Here's a search for the biaxial strain in the (001) plane at which In2TeS (Fmmm) has a volume per atom of 28.77 Å³ (tolerance 0.03 Å³). All runs are PBEsol, done in CP2K. Keep in mind that runs are only possible at -1, -0.5, 0, +0.5 and +1 %, so the answer has to be one of those settings.

I started at 0 % and got 28.60 Å³.

The value so far is too low. Since stretching a crystal usually gives it more volume, the next setting to try is +0.5 %, which gave 28.76 Å³. That sits within the tolerance of the target, so no further runs are needed. Total: two runs.